## Adjusting the biaxial strain in the (0001) plane until Li2GeTeO6 (R3) has the required band gap

Goal: find the biaxial strain in the (0001) plane at which Li2GeTeO6 (R3) has a band gap of 1.775 eV (±0.009 eV). All runs used PBE in VASP 6.6.1. Runs are only available at -1, 0, +1 and +2 %.

Starting at +2 %: 1.647 eV. The value from the first run, at the edge of the available settings, is too low. That leaves one direction only, and 0 % gives 1.773 eV. That meets the target of 1.775 eV within the tolerance, so no further runs are needed.